Using PBEsol in the unnamed code, we calculate the elastic constant C13 of 11 crystals of space group I4/mmm one at a time until one lies within 4.00 GPa of 42.37 GPa.

For each candidate the volume per atom is already known from previous calculations, as shown below.

```
candidate  volume per atom (Å³)
LiHf2                     20.35
TiMo8                     15.30
WAs2                      17.67
AlCu8                     11.61
TiTaAl2                   15.97
Ta8Co                     16.78
BaCu2S2                   18.27
AlAu2                     16.14
TiNb2CN2                  10.38
TiVGe                     14.64
SrVP2                     18.90
```

Within crystals of space group I4/mmm, earlier results show that the elastic constant C13 is mostly lower when the volume per atom is larger. Candidates are chosen with this in mind.

We start with BaCu2S2 and obtain an elastic constant C13 of 53.38 GPa. This is too high, so the next candidate has a larger volume per atom: SrVP2, with 18.90 Å³. It gives 52.09 GPa. The value is too high. LiHf2, with a larger volume per atom of 20.35 Å³, comes next and gives 40.73 GPa. The search ends with this crystal, which meets the target after three runs.